The question is which of 12 crystals that contain oxygen reaches a density of 6.5 g/cm³, with a tolerance of 0.1 g/cm³. WC calculations in Quantum ESPRESSO test one candidate at a time. The table gives the mean atomic mass, already known, for every candidate.

```
candidate                  mean atomic mass (u)
Ba2TiSnO6 (P4/mmm)                           54
InCuO2 (P6_3/mmc)                            53
Al2O3 (R-3c)                                 20
VO (Pm-3m)                                   33
ZnO (zinc blende)                            41
La3ScO (Pm-3m)                               96
BaZr2PbO6 (P4/mmm)                           62
CuScO2 (P6_3/mmc)                            35
LaAlO3 (cubic perovskite)                    43
Ca3GeO (Pm-3m)                               42
La2ScAlO6 (R-3)                              45
YAlO3 (cubic perovskite)                     33
```

Among crystals that contain oxygen, a higher mean atomic mass mostly goes with a higher density, according to earlier results. The choice of candidate follows this.

1. Calculated first, BaZr2PbO6 gives a density of 7.1 g/cm³.
2. The result is too high. Next is InCuO2, whose mean atomic mass is lower at 53 u, and it gives 6.4 g/cm³.

It is therefore the crystal that was sought, and no further candidates need checking.